## Search over strain along [0001] under uniaxial stress for a chosen density of Y2Zn17 (R-3m)

Using PET-OMat-S in UPET, I searched for the strain along [0001] under uniaxial stress at which Y2Zn17 (R-3m) has a density of 6.901 g/cm³, to within 0.007 g/cm³. The available runs cover -1.2, 0, +1.2 and +2.4 % and nothing in between.

Starting at 0 %, I obtain 6.992 g/cm³. At this point the value was too high, and it is known that stretching a crystal usually lowers its density. Following that, I tried +2.4 %, which gave 6.898 g/cm³. This result meets the target within the tolerance, and two runs were enough.